We want to find the biaxial strain in the (0001) plane that brings the mean nearest-neighbour distance of C (P6_3/mmc) to 1.445 Å, within 0.003 Å. The mean nearest-neighbour distance is calculated with LDA, using CP2K 2026.2. Calculations can be run only at the following settings: -1.2, 0, +1.2 and +2.4 %.

The first run, at 0 %, gives 1.412 Å. The value so far is too low. Since stretching a crystal usually moves its atoms apart, the next run moves to +2.4 %, which gives 1.446 Å. That is within the accepted range of the target, so the search finishes here.